Target: a strain normal to the plane of 1.0 % for CdHgTeS (R3m), within 0.2 %. Parameter: biaxial strain in the (10-10) plane. Method: LDA in SIESTA 5.4.2. Permitted settings for the runs: -1.5, -0.75, +0.75 and +1.5 %.

A first calculation at -1.5 % yields 1.8 %. The current result is too high. Since a crystal that is stretched in a plane usually gets thinner across it, the next run uses -0.75 %, on the side this indicates. It gives 0.9 %.

Result: -0.75 %, with 0.9 %. The target of 1.0 % is met after two runs. By interpolation between the calculated points, exactly 1.0 % corresponds to roughly -0.833 %.